### Search of crystals of space group I4/mmm for a wanted volume per atom

Here the task is to pick, out of 15 crystals of space group I4/mmm, one whose volume per atom is 21.1 Å³, within 1.0 Å³. Each candidate is run separately with PET-MAD-S 1.6+D3(BJ) in UPET.

Already known for every crystal is the mean atomic mass, given in the table below.

```
candidate    mean atomic mass (u)
Sc4AlN5                      27.7
RbK2Cl3                      45.0
Zr3TiO8                      37.5
Sc4InN5                      36.5
Cs5Ca2As3                    96.9
LiBrF                        35.3
PbF4                         56.6
Ca4CCl4                      34.9
Ba3Y2S6                      71.1
Sr2TiO4                      41.0
Cs4RbCa2As3                  92.2
Na2HgO2                      55.7
Sc4GaN5                      32.0
Cs2HgO2                      99.7
Ag5Cl4F                      70.0
```

Among crystals of space group I4/mmm, a higher mean atomic mass mostly goes with a larger volume per atom, at least in earlier results. That is a useful guide here. First up is Cs4RbCa2As3, which gives 37.9 Å³. To bring the value down, Na2HgO2 is next, as its mean atomic mass is lower (55.7 u). The result is 14.9 Å³. Based on a straight line through the previous two results, a mean atomic mass of about 65.5 u should do it. That makes Ag5Cl4F (70.0 u) the best choice left, and it gives 21.0 Å³. This crystal matches 21.1 Å³ within tolerance, which ends the search.